### Worked solution: matching the density of P2Se3 (P2_1/c) by choice of strain along [100] under uniaxial stress

I want the strain along [100] under uniaxial stress at which P2Se3 (P2_1/c) has a density of 3.97 g/cm³, to within 0.01 g/cm³. To find it, I run PBE+D3(BJ) calculations in VASP. Runs are only possible at -1.2, 0, +1.2 and +2.4 %.

I start at −1.2 %, which gives 4.08 g/cm³. With the value too high, I use the fact that stretching a crystal usually lowers its density and pick +1.2 % next. This gives 4.00 g/cm³. The straight line through the last two runs crosses the target at about +2.1 %. I therefore calculate at +2.4 %, the nearest setting, which yields 3.97 g/cm³. The result lies within the tolerance, and I end the search.